## Finding the strain along [010] under uniaxial stress at which HfSiGe2N4O2 (P1) has the required effective hole mass

For HfSiGe2N4O2 (P1), the strain along [010] under uniaxial stress that gives an effective hole mass of 3.1 mₑ, within 0.1 mₑ, is sought here with PBE in GPAW. The accessible settings are limited to -1, 0, +1 and +2 %, and no intermediate values can be run.

The first run, at 0 %, gives 3.8 mₑ. A second run at -1 % is needed, as the value is too high and one point does not show the direction. It gives 4.3 mₑ. From a linear estimate through the last two runs, the target lies near +1.4 %. The run at +1 %, the closest available, gives 3.4 mₑ. Using a straight line through the last two runs, the estimate is about +1.7 %. The nearest setting, +2 %, yields 3.1 mₑ. This meets the target of 3.1 mₑ within the tolerance, and no further runs are needed after four runs.